Selection of crystals that contain gallium by band gap

Which of 11 crystals that contain gallium has a band gap of 1.235 eV, within 0.080 eV? The band gap is calculated for one candidate at a time with PBEsol in VASP 6.6.1. Each candidate's mean atomic mass, known in advance, is given below.

```
candidate	structure	mean atomic mass (u)
YGaN2	Pmc2_1	46.7
Hf2GaC	P6_3/mmc	109.7
GaInN2	Cmmm	53.1
ScGa2InN4	R3m	44.4
La2GaInNi8	P-6m2	77.7
AlGaO3	Imma	28.9
ZnGa2GeO6	P-6m2	37.3
AlGaPt	R-3m	97.3
GaIn3Sb2P2	R3m	90.0
ZnGa6SiN8	Pm	39.0
Sc2GaInO6	P-3m1	37.0
```

The choice is guided by earlier results for crystals that contain gallium, in which the band gap is mostly smaller where the mean atomic mass is higher.

AlGaPt is taken first and gives 0.000 eV. To raise the result, GaInN2, with a lower mean atomic mass of 53.1 u, is calculated next: 0.308 eV. Since the value is too low, AlGaO3 follows, with its lower mean atomic mass of 28.9 u. The result is 1.993 eV. From the last two results, a linear estimate gives a mean atomic mass of about 39.8 u. The closest candidate left is ZnGa6SiN8 (39.0 u), which gives 1.638 eV. A straight line through the last two results puts the target at a mean atomic mass of about 50.5 u. Of those left, YGaN2 comes nearest (46.7 u) and gives 1.187 eV. This crystal is therefore the one sought, and the search ends.